Here the question is which of 15 crystals of four elements reaches a minimum direct gap of 2.875 eV, within 0.200 eV. We answer it by calculating one candidate after another with PBEsol in GPAW. Earlier calculations give the mean nearest-neighbour distance of each candidate, as the table below lists.

```
candidate,structure,mean nearest-neighbour distance (Å)
Ba2WTeO8,I-4,1.96
BePbSeS,P3m1,2.32
HfSiSn2O8,R3m,1.79
KLaZr2O6,Amm2,2.18
GePbB2O6,R-3,1.55
CsTlSnF6,P3m1,2.18
AlGaSbAs,P3m1,2.52
Sr2Ca2SiGe,Pmn2_1,3.09
Al2GaInSb4,P-42m,2.68
Na2BiSbO6,R3,2.06
Sc2SnPbO6,R-3,2.09
Zn2CdHgTe4,P3m1,2.69
Zn2PbSeS2,I-4m2,2.44
Ba2TaBiO6,C2/m,2.17
Cs2NaAlF6,Fm-3m,2.15
```

Earlier results indicate that, within crystals of four elements, the minimum direct gap is mostly smaller where the mean nearest-neighbour distance is larger. This trend guides the selection. We begin with AlGaSbAs and obtain 0.284 eV. The value lies below the target, and Na2BiSbO6, with a smaller mean nearest-neighbour distance of 2.06 Å, comes next. The calculation yields 0.787 eV. Since the value is too low, the search moves to GePbB2O6, whose mean nearest-neighbour distance is smaller at 1.55 Å. Its result is 4.218 eV. A linear estimate calls for a mean nearest-neighbour distance of about 1.75 Å. The nearest candidate still untried is HfSiSn2O8, at 1.79 Å, and its result is 2.852 eV. This meets the target of 2.875 eV, so this crystal is the one sought.